The aim here is to find the biaxial strain in the (100) plane that gives Ta2O5 (Cmmm) an in-plane stress of -10.3 GPa, within 1.0 GPa. I ran the calculations with PBEsol in GPAW 26.7.0. Runs can be done at -2, -1, +1 and +2 % and at no other setting.

At +2 %, the first run gave 9.2 GPa. The value so far is too high. Since more stretching needs more tensile stress, I moved to +1 %, which gave 4.8 GPa. Drawing a straight line through the last two results, I expected the target near -2.4 %. The closest setting I could use was -2 %, which gave -10.3 GPa. Since this lies within the tolerance, no further runs were needed. The search took three runs in total.